### Finding the share of Se replaced by S that gives ZnSe (wurtzite) a target lattice parameter a

The task is to find the share of Se replaced by S at which ZnSe (wurtzite) has a lattice parameter a of 3.850 Å, to within 0.010 Å. The calculations use SevenNet-0 in SevenNet. We can only run the calculation at the following settings: 0, 25, 50, 75 and 100 %.

The starting run at 0 % comes out at 4.053 Å. The first run used a setting at one end of the range, and its value came out too high. That leaves only settings on one side, so the next run uses 25 %, which gives 4.001 Å. Drawing a straight line through the last two points, we expect the target at about 98 %. At 100 %, the nearest setting we can use, the result is 3.850 Å. That is within the tolerance, and the search ends here.

For reference, all of these runs are collected here in the order they were carried out.

\begin{tabular}{lr}
\hline
share replaced (\%) & a (Å) \\
\hline
0 & 4.053 \\
25 & 4.001 \\
100 & 3.850 \\
\hline
\end{tabular}